Which of 12 crystals of space group P-43m has a Young's modulus of 42 GPa, within 3 GPa? The Young's modulus is calculated with PET-MAD-S 1.6 in UPET, one candidate at a time. The mean nearest-neighbour distance of each candidate is known from earlier calculations and is listed in the following table.

| candidate | mean nearest-neighbour distance (Å) |
|---|---|
| Zn4SeS3 | 2.3560 |
| Cd4SeS3 | 2.5627 |
| In4As3P | 2.5994 |
| Ga4SbP3 | 2.4174 |
| Ti4PdPt3Sn4 | 2.6676 |
| GaAl3As4 | 2.4582 |
| Na3Ag5Se4 | 2.8070 |
| MgZn3Se4 | 2.4737 |
| Al4As3P | 2.4197 |
| SiSn7 | 2.7223 |
| Si5Sn3 | 2.4749 |
| Hg4SeS3 | 2.5893 |

In earlier results for crystals of space group P-43m, the mean nearest-neighbour distance and the Young's modulus mostly change in opposite directions: a larger mean nearest-neighbour distance is accompanied by a lower Young's modulus. The choice of candidates follows this trend.

The search is begun with Zn4SeS3, for which 86 GPa is obtained. As the value lies above the target, Cd4SeS3 is selected, having a larger mean nearest-neighbour distance of 2.5627 Å. It gives 40 GPa. This crystal is accordingly taken as the one that was looked for, and no further crystals are examined.